**The strain along [11-20] under uniaxial stress that gives GaSe (R3m) a chosen minimum direct gap**

For GaSe (R3m), the minimum direct gap depends on strain along [11-20] under uniaxial stress. The aim is a value of 0.56 eV, within 0.01 eV. The calculations are done with rev-vdW-DF2 in VASP. The settings at which a calculation may be performed are restricted to 0, +0.5, +1 and +1.5 %.

Start at 0 %. The result is 0.65 eV. The first run used a setting at one end of the range. Its result was too high. Only settings on one side remain. The next run uses +0.5 %. It gives 0.61 eV.

Draw a straight line through the last two results. It meets the target near +1.12 %. The closest setting is +1 %, which gives 0.56 eV. This result is within the tolerance. In total the search used three runs.